# Finding the biaxial strain in the (010) plane that gives ZrMoO5 (Pm) the wanted strain normal to the plane

Goal: find the biaxial strain in the (010) plane at which ZrMoO5 (Pm) has a strain normal to the plane of -0.217 %, give or take 0.020 %. Method: PBE in VASP. For this check, the available settings are -1, -0.5, +0.5 and +1 %, so the answer has to come from one of those.

First run at +0.5 %: -0.102 %.
The value so far is too high. Since a crystal that is stretched in a plane usually gets thinner across it, the next run goes to +1 %, which gives -0.208 %.
Close enough to the target of -0.217 %. Done after two runs.